At which share of Br replaced by Cl does the formation energy of CsLiBr2 (P4/nmm) come to −2.01 eV/atom, within 0.01 eV/atom? Runs with revPBE+D3(BJ) in CP2K were made to find out. Only the settings 0, 25, 50, 75 and 100 % were available for the runs.

The search began at 100 %, which gave −2.09 eV/atom. After the first run at an extreme setting gave a value that was too low, the search was limited to settings on one side. The result for 75 % was −2.05 eV/atom. A straight line through the last two runs reached the target at about 50 %. The nearest setting available, 50 %, gave −2.01 eV/atom. This met the target of −2.01 eV/atom: at 50 %, the value was −2.01 eV/atom, after three runs.